### Tuning the transverse strain of SiGeO4 (I4_1md) by strain along [001] under uniaxial stress

Target: a transverse strain of -0.34 % for SiGeO4 (I4_1md), within 0.07 %. Variable: strain along [001] under uniaxial stress. Method: PET-MAD-S 1.6 in UPET 0.3.1. Only the following settings are available: -2, -1, +1 and +2 %.

Start at -2 %. Result: 0.69 %. Because a crystal that is stretched in one direction usually shrinks across it and the current value is too high, the next setting to try is -1 %. This yields 0.34 %. Draw a straight line through the last two results. It meets the target at roughly +0.9 %. Next run: +1 %, giving -0.34 %. That meets the tolerance, and the search stops after three runs.

The table lists all runs described above, in the order they were made.

\begin{tabular}{lr}
\hline
strain (\%) & transverse strain (\%) \\
\hline
-2 & 0.69 \\
-1 & 0.34 \\
1 & -0.34 \\
\hline
\end{tabular}